Picking a crystal with a set band gap from crystals of three elements

This brief searches 15 crystals of three elements for one whose band gap is 3.192 eV, to within 0.100 eV. Each candidate is calculated in turn with LDA, using ABINIT 10.8.3. The formation energy of each candidate is known from earlier calculations and is listed below.

| candidate | formation energy (eV/atom) |
|---|---|
| VCoSi (half-Heusler) | -0.6526 |
| In3P2N (I-4m2) | -0.0890 |
| MoPbO4 (I4_1/a) | -2.0705 |
| LiBeSb (P4/nmm) | -0.2450 |
| AlGa5N6 (P3m1) | -0.9849 |
| Mg3ZnO4 (Pm-3m) | -2.7033 |
| Hf2TiN3 (P-3m1) | -2.2316 |
| LiTaO3 (P4/mbm) | -2.9824 |
| SrCaO2 (R-3m) | -3.2018 |
| HfSiO4 (I-4m2) | -3.3758 |
| MgAgP (half-Heusler) | -0.2140 |
| CaAuAs (half-Heusler) | -0.7784 |
| InNiBi (half-Heusler) | -0.0592 |
| Al2GaN3 (I-4m2) | -1.4472 |
| GaInSb2 (P3m1) | -0.0752 |

Among crystals of three elements, a higher formation energy mostly goes with a smaller band gap, according to earlier results. The search uses this to choose the next candidate. First in line is AlGa5N6, with a calculated value of 2.421 eV. To bring the value up, the search moves to a lower formation energy. With -1.4472 eV/atom, Al2GaN3 is chosen, and it gives 3.226 eV. With this result, the search has found its crystal after two runs.